### Finding the right minimum direct gap among crystals of three elements

Goal: find which of 12 crystals of three elements has a minimum direct gap of 3.134 eV, within 0.100 eV. We calculate the minimum direct gap one candidate at a time with PBEsol in VASP. Each candidate's formation energy is known from previous calculations and listed below.

| candidate | structure | formation energy (eV/atom) |
|---|---|---|
| AlGa2N3 | Immm | -0.5738 |
| CdPbS2 | Cm | -0.5317 |
| Mg2ZrO4 | Imma | -3.0598 |
| WPb2O5 | C2/m | -1.7408 |
| Cd3Br4F2 | I4/mmm | -1.2301 |
| Sc3AlO6 | R32 | -3.4686 |
| Lu2H2C | I-4m2 | -0.1650 |
| Rb2ZrCl6 | Fm-3m | -2.0203 |
| MgHfSe3 | R-3 | -1.2416 |
| ZrHfO4 | P-4m2 | -3.5917 |
| Sc4GeO8 | C2/m | -3.1318 |
| Al6AsP5 | P3m1 | -0.5462 |

The choice is guided by earlier results for crystals of three elements, where a higher formation energy mostly came with a smaller minimum direct gap. First candidate: ZrHfO4, with a minimum direct gap of 4.322 eV. Since the value exceeds the target, the next candidate is Rb2ZrCl6, whose formation energy is higher at -2.0203 eV/atom. Its result is 3.540 eV. Linear estimate: a formation energy of about -1.2045 eV/atom. The nearest remaining candidate is Cd3Br4F2 at -1.2301 eV/atom, which gives 1.738 eV. Going by a linear estimate, the target sits at a formation energy of about -1.8423 eV/atom. We ran WPb2O5 (-1.7408 eV/atom), the closest left, and got 3.079 eV. So this crystal is the one the search was after. Done after four runs.